We have been determining, by calculation with GFN1-xTB in tblite, which share of In replaced by Al gives InP (zinc blende) a volume per atom of 26.56 Å³ to within 0.30 Å³. Our runs are restricted to 0, 50, 75 and 100 %, which means any answer must come from among these points.

The first run, at 75 %, gave 22.65 Å³. The result lay too low. To learn which way to move, we ran a second calculation at 0 %, giving 26.67 Å³. Since this is within the tolerance, the search was complete.